**ScAl2InN4 (Pm): the biaxial strain in the (100) plane required for a prescribed volume per atom**

The aim was to find the biaxial strain in the (100) plane that brings the volume per atom of ScAl2InN4 (Pm) to 12.56 Å³, within a tolerance of 0.01 Å³, on the basis of PBEsol calculations carried out in VASP. Runs can be carried out only at 0, +0.5, +1 and +1.5 %, with no intermediate settings.

The search starts at 0 % with a result of 12.41 Å³. So far the value is too low. It is known that stretching a crystal usually gives it more volume, and the search therefore continues with +1 %, for which we obtain 12.52 Å³.

From a straight line through the last two points, the target should lie at roughly +1.36 %. The run at +1.5 %, the nearest setting available, yields 12.56 Å³. The value is within the tolerance, which ends the search.

All runs described above are summarised below, listed in the sequence in which they were performed.

```
strain (%)  volume per atom (Å³)
0                          12.41
1                          12.52
1.5                        12.56
```